For TaC (rock salt), the biaxial strain in the (001) plane giving a density of 14.27 g/cm³ (within 0.03 g/cm³) is determined by a series of PET-OMat-S runs in UPET 0.3.1. No settings other than -3, -2, -1 and 0 % were considered in the runs.

At −3 %, the first run yields 14.93 g/cm³.
So far the value is too high. −2 % is tried next, since stretching a crystal usually lowers its density. It gives 14.71 g/cm³.
A straight line through the last two runs reaches the target at about 0.0 %. The nearest available setting, 0 %, gives 14.28 g/cm³.
This is within the tolerance, and the search is ended.